The aim is to find, among 15 crystals that contain nickel, one whose density is 6.2 g/cm³ within 0.3 g/cm³. Candidates are done one at a time, with optB88-vdW in SIESTA 5.4.2. The mean atomic mass of each candidate is already known:

| candidate | mean atomic mass (u) |
|---|---|
| Ni2Pd4Ge2Sn (Pm) | 90 |
| Rb2ZnNiCl6 (P-3m1) | 51 |
| Ni3Cu3Sn2 (Pmm2) | 76 |
| NiRuSi4 (P4/mmm) | 45 |
| TaGaNi3Cu3 (Pmmm) | 77 |
| NiCu2Pt (I4/mmm) | 95 |
| Al4Ni3Pd (P4/mmm) | 49 |
| ZnNi (CsCl type) | 62 |
| NiSi2 (fluorite) | 38 |
| LuNi2B2C (I4/mmm) | 54 |
| Zr2Ni (I4/mcm) | 80 |
| TiNiSb (half-Heusler) | 76 |
| NiPtGe2 (Pmn2_1) | 100 |
| LuNi2P2C (I4/mmm) | 61 |
| NaNiCuS2 (P3m1) | 42 |

In crystals that contain nickel, mean atomic mass and density mostly rise together, according to earlier results. So a higher mean atomic mass points to a higher density. This guides the choice.

The search starts with NiSi2, whose density is 4.6 g/cm³. That is too low. The next candidate has a higher mean atomic mass. It is Al4Ni3Pd, at 49 u, and it gives 6.3 g/cm³. This crystal matches the target. The search ends after two runs.